Suppose we need the volume per atom of PtGe (Pnma) to be 16.92 Å³, within 0.01 Å³. Calculations with SevenNet-0 in SevenNet tell us which biaxial strain in the (001) plane achieves this. Calculations are available only at the following settings: -0.5, 0, +0.5 and +1 %.

At +1 %, the first run gives 16.98 Å³. The value so far is too high. Since stretching a crystal usually gives it more volume, the next setting to try is +0.5 %, which gives 16.92 Å³. The result lies within the tolerance of the target value, so no further runs are needed.